One at a time, candidates from 12 crystals that contain titanium are calculated with LDA+U in SIESTA 5.4.2 until one shows a minimum direct gap of 2.67 eV, within 0.05 eV. The crystal structures had been relaxed beforehand with PBEsol.

Below, each candidate is listed with its mean atomic mass, which is already known.

```
candidate,structure,mean atomic mass (u)
MgTi2O5,Cmcm,25.00
TiSi2O6,C222,22.23
HfTiO4,P2_1,48.39
BaSr2Ti3O9,P-3m1,40.01
TiSnPb2O6,P4/mmm,67.70
TiSnPb2O6,Pmm2,67.70
ZrTi2Pb3O9,Pmm2,63.50
Hf3TiO8,Amm2,59.28
BaSrTi2O6,Fm-3m,41.67
ZrTiO4,Pmma,33.85
ZrTiPb2O6,P4/mmm,64.95
TiO2,Pbcn,26.62
```

Since earlier results for crystals that contain titanium mostly pair a higher mean atomic mass with a smaller minimum direct gap, the candidates are chosen accordingly.

BaSrTi2O6 is taken first, with a result of 2.04 eV. To raise the value, a crystal with a lower mean atomic mass is needed. TiO2, with 26.62 u, gives 3.05 eV. The last two results, joined by a straight line, point to a mean atomic mass of about 32.28 u. The next candidate is ZrTiO4, whose mean atomic mass of 33.85 u comes closest, and it gives 2.65 eV. This meets the target: ZrTiO4 gives 2.65 eV, close enough to 2.67 eV.